### Dependence of the density of CoRu3 (Imm2) on strain along [010] under uniaxial stress

Target: a density of 11.86 g/cm³ ± 0.02 g/cm³ for CoRu3 (Imm2). Parameter varied: strain along [010] under uniaxial stress. Method: PBEsol, Quantum ESPRESSO. No setting other than -3, -1.5, 0, +1.5 and +3 % can be used in the runs.

An initial run at 0 % returns 11.95 g/cm³. At this stage the result is too high, and stretching a crystal usually lowers its density. Setting +3 % is therefore run next. It gives 11.79 g/cm³. Drawing a straight line through the two latest results puts the target near +1.7 %, so the next run is at +1.5 %. It gives 11.85 g/cm³. With this result inside the tolerance, the search is concluded.

For reference, the complete set of runs is given below in the order of execution.

```json
[
  {"strain (%)": 0, "density (g/cm³)": 11.95},
  {"strain (%)": 3, "density (g/cm³)": 11.79},
  {"strain (%)": 1.5, "density (g/cm³)": 11.85}
]
```